I looked for the pressure at which the density of SnSb (rock salt) reaches 7.26 g/cm³, within 0.04 g/cm³, by calculating it with PBEsol in the unnamed code. Only -2, -1, 0, 0.3, 0.7, 1.5, 5, 7.5 and 10 GPa can be used as settings.

Starting at 0 GPa, I obtain 7.08 g/cm³. The value so far is too low. Since pressure raises the density, I moved to 5 GPa, which gave 7.60 g/cm³. A straight line through the last two runs reaches the target at about 1.73 GPa. The nearest available setting is 1.5 GPa, which gives 7.25 g/cm³. That is close enough to the target of 7.26 g/cm³, and no further runs were needed.